The task is to find, among 10 elemental crystals, a crystal with a density of states near the Fermi level of 1.29 states/eV per atom, to within 0.04 states/eV per atom, calculating one candidate at a time with r2SCAN-L in VASP. To start with, this is the mean nearest-neighbour distance of each candidate from earlier calculations:

| candidate | mean nearest-neighbour distance (Å) |
|---|---|
| Li (hcp) | 3.0315 |
| Ag (bcc) | 2.8518 |
| Rh (P6_3/mmc) | 2.7086 |
| Ir (P4_2/mnm) | 2.6780 |
| Sn (P6_3/mmc) | 2.8471 |
| Ir (hcp) | 2.7370 |
| Rh (fcc) | 2.7070 |
| Ta (Pm-3n) | 2.7294 |
| V (Pm-3n) | 2.4577 |
| Mo (bcc) | 2.7380 |

Among earlier results for elemental crystals, those with a larger mean nearest-neighbour distance mostly have a lower density of states near the Fermi level, so that is what guides the choice here.

We start with Rh (fcc), and its density of states near the Fermi level comes out as 1.40 states/eV per atom. The result is too high, so a crystal with a larger mean nearest-neighbour distance comes next: Mo, with a mean nearest-neighbour distance of 2.7380 Å. It gives 0.62 states/eV per atom. We're below the target, so we pick Rh (P6_3/mmc), whose mean nearest-neighbour distance of 2.7086 Å is smaller. That gives 1.55 states/eV per atom. The value lies above the target. A crystal with a larger mean nearest-neighbour distance should help, so Ir (hcp) (2.7370 Å) is next, giving 1.29 states/eV per atom. That matches the target of 1.29 states/eV per atom, so this is the crystal the search was after.